## Formation energy target across crystals of space group I-43m

This search looks for a crystal among 10 crystals of space group I-43m whose formation energy comes to -0.5854 eV/atom, to within 0.1000 eV/atom. Each is calculated in turn with PBEsol in Quantum ESPRESSO.

Volume per atom of the candidates, from earlier calculations:

| candidate | volume per atom (Å³) |
|---|---|
| VTl3Se4 | 27.96 |
| Na3SbTe4 | 30.70 |
| Na3SbS4 | 22.52 |
| Ca4Al6O13 | 14.78 |
| Na3SbO3 | 15.34 |
| Na3PSe4 | 23.75 |
| Sr4Al6O13 | 16.15 |
| K3SbS4 | 27.85 |
| Li3SbS4 | 19.13 |
| Na3SbSe4 | 25.45 |

Earlier results for crystals of space group I-43m show that a larger volume per atom mostly comes with a higher formation energy. This guides the choice of candidate.

Run 1, Sr4Al6O13: -3.0517 eV/atom.

This lies below the target. A crystal with a larger volume per atom is tried next: Na3SbTe4, at 30.70 Å³. The result is -0.4748 eV/atom.

The result is above target, so VTl3Se4, with a smaller volume per atom of 27.96 Å³, is next. It gives -0.4833 eV/atom.

Result too high. Next candidate K3SbS4, volume per atom 27.85 Å³, smaller than before. Result -0.8949 eV/atom.

After four runs, the search stops here. The trend in the results and the search rule place the wanted volume per atom between 27.85 Å³ and 27.96 Å³, and no untried crystal has a value there. The nearest was VTl3Se4's, at -0.4833 eV/atom.